# A search over crystals of space group P6_3/mmc for a chosen maximum atomic spin moment

We search 15 crystals of space group P6_3/mmc for a maximum atomic spin moment of 3.77 μB, allowing a deviation of 0.20 μB. The calculations, one candidate at a time, use PBE+U in VASP. Before starting, we gather the volume per atom of each candidate from earlier calculations in the following table.

```json
[
  {"candidate": "Eu2SnBi3", "volume per atom (Å³)": 34.47},
  {"candidate": "Rb3Mn2NiF9", "volume per atom (Å³)": 15.87},
  {"candidate": "Cs3ZnNi2F9", "volume per atom (Å³)": 16.13},
  {"candidate": "EuZn3Si3", "volume per atom (Å³)": 21.05},
  {"candidate": "Ba3NiOs2O9", "volume per atom (Å³)": 13.86},
  {"candidate": "EuCrAl3", "volume per atom (Å³)": 19.57},
  {"candidate": "Al2Co2O5", "volume per atom (Å³)": 10.53},
  {"candidate": "Gd2Al3Ni", "volume per atom (Å³)": 19.35},
  {"candidate": "LiCr2AgO4", "volume per atom (Å³)": 11.95},
  {"candidate": "Gd2Al3Co", "volume per atom (Å³)": 19.20},
  {"candidate": "Rb3Fe2NiF9", "volume per atom (Å³)": 15.39},
  {"candidate": "GdAl3C3", "volume per atom (Å³)": 12.87},
  {"candidate": "LiCo2AgO4", "volume per atom (Å³)": 10.58},
  {"candidate": "AlInCo2O5", "volume per atom (Å³)": 11.79},
  {"candidate": "EuZnP", "volume per atom (Å³)": 21.97}
]
```

For crystals of space group P6_3/mmc, earlier results suggest that a larger volume per atom mostly goes with a larger maximum atomic spin moment. This trend helps us decide which candidate to try next.

Our first choice is EuCrAl3. Its maximum atomic spin moment is 6.70 μB. Since we are above the target, the next candidate should have a smaller volume per atom. We choose LiCr2AgO4, whose volume per atom is 11.95 Å³, and get 2.98 μB. A straight line through the last two results puts the target at a volume per atom of about 13.57 Å³. Of the candidates left, Ba3NiOs2O9 is closest, at 13.86 Å³. It gives 1.82 μB. The result for Ba3NiOs2O9 moved away from the target, against the rule of thumb, so the volume per atom is not all that counts. We continue the search. Since we are below the target, the next candidate should have a larger volume per atom. We choose Gd2Al3Co, whose volume per atom is 19.20 Å³, and get 7.01 μB. From the last two results, a linear estimate gives a volume per atom of roughly 15.87 Å³. Among the candidates left, Rb3Mn2NiF9 is nearest with 15.87 Å³. The result is 4.65 μB. A straight line through the last two results puts the target at a volume per atom of about 14.63 Å³. Nearest remaining: Rb3Fe2NiF9 (15.39 Å³), which gives 3.77 μB. This matches the target of 3.77 μB, so the search stops after six runs.